### Finding a target ionisation energy within films with (11-20) faces

Among 12 films with (11-20) faces, I search for an ionisation energy of 4.886 eV within 0.060 eV, using LDA in VASP 6.6.1 for one candidate after another.

The band gap of each candidate is known from earlier calculations and is listed below.

| candidate | crystal structure | film | band gap (eV) |
|---|---|---|---|
| Mg2ZnCdO4(11-20) | P3m1 | 6.6 Å | 1.77 |
| ZnS(11-20) | R3m | 3.7 Å | 3.00 |
| MgZnO2(11-20) | R-3m | 5.9 Å | 1.10 |
| SrHfN2(11-20) | R-3m | 9.9 Å | 0.68 |
| SbAs(11-20) | R3m | 6.1 Å | 0.17 |
| InN(11-20) | wurtzite | 5.3 Å | 0.34 |
| Al2AsP(11-20) | P3m1 | 5.9 Å | 1.04 |
| CaZrO3(11-20) | P3m1 | 3.5 Å | 3.66 |
| Si3Ge3Sn2C2(11-20) | R3m | 3.7 Å | 0.21 |
| InAlN2(11-20) | P3m1 | 9.8 Å | 1.07 |
| Ga5AsP2N2(11-20) | R3m | 3.6 Å | 2.11 |
| Sr2CaF6(11-20) | P-3m1 | 3.9 Å | 6.03 |

Earlier results for films with (11-20) faces show that those with a larger band gap mostly have a higher ionisation energy. I used this to choose among the candidates. I start with Al2AsP(11-20), whose ionisation energy comes out at 5.750 eV. Too high, so next comes SbAs(11-20) with a smaller band gap of 0.17 eV, giving 4.863 eV. With this result, the search is complete. This is the crystal I was after.